# Target Fermi velocity: a search through crystals with the Heusler structure

Calculations with PBEsol in GPAW were run on 10 crystals with the Heusler structure, one at a time, to find one whose Fermi velocity reached 1.37 ×10⁵ m/s within 0.20 ×10⁵ m/s.

The mean nearest-neighbour distance of each candidate was already known from earlier calculations:

| candidate | mean nearest-neighbour distance (Å) |
|---|---|
| AlOs2Mo | 2.64 |
| AlRu2Mo | 2.62 |
| CaCdPd2 | 2.88 |
| Ni2WSn | 2.62 |
| ScNi2Sn | 2.67 |
| LiZrPt2 | 2.75 |
| CrAlCo2 | 2.45 |
| LiPdSn2 | 2.89 |
| VCo2Pb | 2.61 |
| NiCu2Pb | 2.65 |

Among crystals with the Heusler structure, a larger mean nearest-neighbour distance had mostly gone with a higher Fermi velocity in earlier results. The search was steered by this.

1. The search began with AlOs2Mo. Result: 3.60 ×10⁵ m/s.
2. Above target, so the search went to CrAlCo2, whose mean nearest-neighbour distance of 2.45 Å is smaller. Result: 1.28 ×10⁵ m/s.

That matched the target of 1.37 ×10⁵ m/s within the tolerance, and the search among crystals stopped here.